## Share of Sr replaced by Ba needed for a chosen lattice parameter c in Sr4CaO5 (I4/m)

Goal: find the share of Sr replaced by Ba that gives Sr4CaO5 (I4/m) a lattice parameter c of 5.2747 Å, to within 0.0100 Å. Each run is a PBEsol calculation in VASP. The search is limited to 0, 25, 50, 75 and 100 %. Runs at other settings are not possible.

A first calculation at 75 % returns 5.3011 Å.

The result is above the target. A single run cannot tell the direction, so the next one is at 25 %. It gives 5.1599 Å.

At 25 % and 75 % the value is on opposite sides of the target. A run at 50 % gives 5.2345 Å.

Between 50 % and 75 % there is no further setting to try. Their results enclose the target of 5.2747 Å, yet neither meets the tolerance. The best is 75 %, at 5.3011 Å. A linear estimate puts the target at about 65 %.

The table below lists all runs in the order they were made.

| share replaced (%) | c (Å) |
|---|---|
| 75 | 5.3011 |
| 25 | 5.1599 |
| 50 | 5.2345 |